We look for a crystal among 12 crystals of space group P3 with a formation energy of −1.58 eV/atom, to within 0.10 eV/atom. Each candidate is calculated separately, using r2SCAN in GPAW. To guide the choice, here is the mean atomic mass of every candidate, known before the search.

```json
[
  {"candidate": "Ba2SrSi6N2O12", "mean atomic mass (u)": 32.64},
  {"candidate": "Ta2MoN3", "mean atomic mass (u)": 83.31},
  {"candidate": "Ta3Mo3C2N", "mean atomic mass (u)": 96.53},
  {"candidate": "Si3CO8", "mean atomic mass (u)": 18.69},
  {"candidate": "Ta3W3C2N", "mean atomic mass (u)": 125.82},
  {"candidate": "Ta3Nb3CN2", "mean atomic mass (u)": 95.73},
  {"candidate": "KNaTeO3", "mean atomic mass (u)": 39.61},
  {"candidate": "Ge3C2S2", "mean atomic mass (u)": 43.72},
  {"candidate": "Si2GeSnTe8", "mean atomic mass (u)": 105.69},
  {"candidate": "Ta2RuN3", "mean atomic mass (u)": 84.17},
  {"candidate": "Si3SnO8", "mean atomic mass (u)": 27.58},
  {"candidate": "Ta2NbN3", "mean atomic mass (u)": 82.80}
]
```

For crystals of space group P3, earlier results suggest that the formation energy is mostly higher when the mean atomic mass is higher. The choice of candidates follows this trend.

For the first candidate, Ta3W3C2N, the calculation gives −0.46 eV/atom. Too high, so we choose a lower mean atomic mass. The next candidate is Ta2RuN3 (84.17 u), which gives −0.70 eV/atom. Since the value is too high, we pick Ge3C2S2, whose mean atomic mass is lower at 43.72 u. The calculation gives 0.40 eV/atom. The result for Ge3C2S2 does not follow the rule of thumb and moves away from the target. We keep in mind that the mean atomic mass is not the only factor and go on. Since the value is too high, we pick Si3CO8, whose mean atomic mass is lower at 18.69 u. The calculation gives −2.35 eV/atom. Drawing a straight line through the last two results, we expect the target near a mean atomic mass of 25.70 u. The closest remaining candidate is Si3SnO8 at 27.58 u, which gives −2.53 eV/atom. Against the rule of thumb, Si3SnO8 takes us further from the target. Clearly other factors matter besides the mean atomic mass, so the search continues. Since the value is too low, we pick KNaTeO3, whose mean atomic mass is higher at 39.61 u. The calculation gives −1.62 eV/atom. We have found a match in KNaTeO3, at −1.62 eV/atom, after six runs.